**Transverse speed of sound of GeS (R3m) as a function of share of S replaced by Se, and where it meets the target**

For GeS (R3m), the aim is to find the share of S replaced by Se at which the transverse speed of sound becomes 2.218 km/s, within 0.020 km/s. This was done with rVV10, using the unnamed code. Keep in mind that we can run it at 0, 25, 50 and 100 %, and at no other setting.

The first run was at 0 %, with a result of 2.473 km/s.

Next comes 50 %, with a result of 2.210 km/s. The reason for this choice is that the first run, at an end of the available settings, gave a value that was too high, which leaves only one side open. That meets the target within the tolerance, so there was no need to go further. In all, the search used two runs.